# The pressure that gives GaAs (zinc blende) a chosen band gap

Here, PBE calculations in Elk locate the pressure that gives GaAs (zinc blende) a band gap of 0.90 eV to within 0.04 eV. The crystal structures come from an earlier relaxation with a different method, PBEsol. Only the settings 0, 2, 4 and 8 GPa are available for this search.

The initial setting is 0 GPa, and the result is 0.49 eV. The first result, from a setting at the end of the range, lies below the target. The remaining settings all lie on one side, and the search picks 2 GPa from them. This run returns 0.69 eV. A straight line through the last two runs reaches the target at about 4.1 GPa. The nearest available setting is 4 GPa, and it gives 0.88 eV. This result is close enough to 0.90 eV, and the search ends after three runs.